Target strain normal to the plane of Co3S4 (Fd-3m): search over the biaxial strain in the (001) plane

The strain normal to the plane of Co3S4 (Fd-3m) is to be brought to -1.6 %, within 0.2 %, by choosing the biaxial strain in the (001) plane. Calculations use PET-MAD-S 1.6 in UPET 0.3.1. Only the settings -2, -1, +1 and +2 % are available for calculation.

A first calculation at -1 % gives 0.7 %. The last result was too high. The relevant physical fact is that a crystal that is stretched in a plane usually gets thinner across it. Accordingly, +1 % was chosen next. This run gave -0.7 %. Drawing a straight line through the last two runs gives about +2.3 %. At +2 %, the nearest available setting, the result is -1.5 %. This is within the tolerance. The search is complete.